## Looking through crystals that contain germanium for a given effective electron mass

We're looking among 9 crystals that contain germanium for one with an effective electron mass of 0.623 mₑ, give or take 0.020 mₑ. Each candidate is calculated with LDA (VWN) in FLEUR MaX-R8.1, one after the other. We took the structures as relaxed with rev-vdW-DF2 and then ran the calculations on them.

We can start from what earlier calculations tell us, namely the band gap of each candidate:

| candidate | structure | band gap (eV) |
|---|---|---|
| Sc2Ge2O5 | P-3m1 | 1.0 |
| GeBiSb3S7 | P3m1 | 0.3 |
| Ge4SeS3 | Pm | 0.9 |
| GeSnO2 | P4/nmm | 0.9 |
| MgGeO2 | P4mm | 1.4 |
| Zn2GeO3 | P3m1 | 0.6 |
| Sc2Ge2Se5 | P-3m1 | 0.7 |
| Lu2Ge2O5 | P-3m1 | 0.6 |
| Sc2Ge2S5 | P-3m1 | 0.9 |

Among crystals that contain germanium, a larger band gap has mostly gone with a larger effective electron mass in earlier results, so we can use the band gap as a guide. So we try Ge4SeS3 first, and the effective electron mass is 0.256 mₑ. The value is below the target, so we move to MgGeO2, with its larger band gap of 1.4 eV. It gives 0.769 mₑ. The result is above the target, so we pick a crystal with a smaller band gap, namely Sc2Ge2O5 at 1.0 eV, and get 0.628 mₑ. That is within the tolerance, so this crystal is the one we were looking for, found after three runs.